The aim is the biaxial strain in the (001) plane at which the mean nearest-neighbour distance of Si5GeN8 (Cc) comes to 1.746 Å, within 0.001 Å. The runs use PBEsol in VASP 6.6.1. No setting other than -1, 0, +1 and +2 % can be run.

Starting at 0 %, the value is 1.739 Å. So far the result is too low. Because stretching a crystal usually moves its atoms apart, the search moves to +2 %. The result there is 1.752 Å.

A straight line through the last two runs reaches the target at about +1.1 %. The nearest available setting, +1 %, gives 1.746 Å. The result lies close enough to 1.746 Å, within the tolerance, and the search is complete.